This section searches for the strain along [110] under uniaxial stress that gives Zr10CrSb5 (I422) a volume per atom of 21.01 Å³, with a tolerance of 0.01 Å³. All runs use PBEsol, as implemented in VASP. The available settings are limited to -1, 0, +1 and +2 %.

The search begins at −1 %, with a result of 20.92 Å³.

Given that stretching a crystal usually gives it more volume and that the present value is too low, the next run uses +1 %. Its result is 21.12 Å³.

Drawing a straight line through the last two results gives about −0.1 % for the target. We use 0 %, the nearest available setting, and obtain 21.02 Å³.

The target value 21.01 Å³ is reached within the tolerance, which ends the search.